A density of states near the Fermi level of 0.414 states/eV per atom, within 0.040 states/eV per atom, is sought among 14 crystals that contain ruthenium. Candidates are calculated one after another with r2SCAN in VASP 6.6.1. For each candidate, the mean nearest-neighbour distance was calculated earlier. These values appear below.

```
candidate,mean nearest-neighbour distance (Å)
Al2CuRu (P4/mmm),2.5646
FeRu2Bi (Heusler),2.7392
PdRuSiGe (P2_1),2.4643
TaRu2Sn (Heusler),2.7502
LaRuGe3 (I4mm),2.5693
NbPtRu2 (Heusler),2.7010
Ru4SiC3 (R3),2.0118
RuPbBi2O6 (Pmm2),2.0696
Al2CuIrRu2 (P4/mmm),2.5673
ThGa2Ru2 (I4/mmm),2.6117
Ru5Mo3 (Pmm2),2.6790
IrRu5WMo (Amm2),2.6812
GaRu3 (Cu3Au type),2.6912
RuSi (Pnma),2.4377
```

In crystals that contain ruthenium, the mean nearest-neighbour distance and the density of states near the Fermi level mostly rise together, as earlier results show. Those with a larger mean nearest-neighbour distance thus tend to have a higher density of states near the Fermi level. This guided the search. IrRu5WMo is calculated first. Its density of states near the Fermi level comes out as 0.802 states/eV per atom. The value is too high. The search moves to a smaller mean nearest-neighbour distance. PdRuSiGe, with 2.4643 Å, gives 0.132 states/eV per atom. From the last two results, a linear estimate gives a mean nearest-neighbour distance of about 2.5556 Å. The next candidate is Al2CuRu, with 2.5646 Å. It gives 0.280 states/eV per atom. A straight line through the last two results puts the target at a mean nearest-neighbour distance of about 2.6554 Å. Of the remaining candidates, Ru5Mo3 comes nearest, with 2.6790 Å. It gives 0.993 states/eV per atom. By a linear estimate, the target lies at a mean nearest-neighbour distance of about 2.5861 Å. The nearest candidate left is LaRuGe3 (2.5693 Å). It gives 0.375 states/eV per atom. This is the crystal that was looked for. No further crystals were checked.